### Finding the biaxial strain in the (100) plane that gives Co2SiSn (Imm2) the volume per atom I want

To find the biaxial strain in the (100) plane at which Co2SiSn (Imm2) has a volume per atom of 14.513 Å³ (within 0.030 Å³), I ran a series of PBE calculations with VASP. Only -3, -2, -1 and 0 % are available as settings for the runs.

A first calculation at 0 % comes out at 14.880 Å³.
The value so far is too high, and since stretching a crystal usually gives it more volume, the next setting to try is -2 %, which gives 14.509 Å³.
That falls within the tolerance, so no further runs are needed.